Using GPAW 26.7.0 with PBE, I searched for the thickness of a film with (110) faces at which the surface energy of Mo (bcc) comes to 2.71 J/m², within 0.01 J/m². The runs are limited to the following settings: 4.5, 8.9, 13.4 and 17.9 Å.

The first calculation, at 13.4 Å, gives 2.87 J/m².

The value is above the target, but one run says nothing about the slope. A second run at 4.5 Å gives 2.71 J/m². That is within the tolerance, so the search stops here.